Sought is the biaxial strain in the (111) plane at which CdS (zinc blende) has a maximum zone-centre phonon frequency without LO shift of 221.49 cm⁻¹ (within 0.60 cm⁻¹). Calculations with r2SCAN in VASP are used for this. Runs can be performed at the following settings only: 0, +1, +2 and +3 %.

A starting run at 0 % yields 229.59 cm⁻¹. Too high a value was returned by the first run, made at an extreme setting. This left settings on a single side, of which +2 % was taken next. It gave 221.22 cm⁻¹. The target of 221.49 cm⁻¹ is reached within the tolerance. No further settings were tried.